We are looking among 14 crystals of two elements for one with a minimum direct gap of 3.9 eV, give or take 0.2 eV. Candidates are calculated one by one with AM05 in VASP 6.6.1. Here is the known mean atomic mass for every candidate.

```
candidate          mean atomic mass (u)
SiO2 (P4_12_12)                   20.03
BeS (zinc blende)                 20.54
HfO2 (fluorite)                   70.16
SiGe7 (Pmm2)                      67.06
BaS2 (C2/c)                       67.15
ZrO2 (fluorite)                   41.07
ZnTe (P6_422)                     96.49
SiO2 (rutile)                     20.03
SiGe (P-6m2)                      50.36
SiGe4 (R-3m)                      63.72
BaSe3 (P-42_1m)                   93.56
TlCl (rock salt)                 119.91
BaO2 (Pnma)                       56.44
Al2O3 (R-3)                       20.39
```

Earlier results for crystals of two elements show that a higher mean atomic mass mostly goes with a smaller minimum direct gap. We use that to guide the choice.

We start with TlCl. Its minimum direct gap is 2.4 eV. That is too low, so we move to a crystal with a lower mean atomic mass: ZnTe, at 96.49 u. It gives 0.4 eV. That went the wrong way. ZnTe does not follow the rule of thumb, which tells us mean atomic mass is not all that counts. On with the search. We fell short, so the next pick has a lower mean atomic mass. That is SiGe, with 50.36 u, giving 0.5 eV. Since the value is too low, we try SiO2 (P4_12_12), which has a lower mean atomic mass of 20.03 u. Result: 5.7 eV. Linear estimate from the last two results: a mean atomic mass of about 30.53 u. Among the candidates left, BeS is closest (20.54 u) and gives 5.6 eV. Above target, so on to ZrO2, where the mean atomic mass is higher (41.07 u). It gives 3.8 eV. So this is the one, and the search ends here.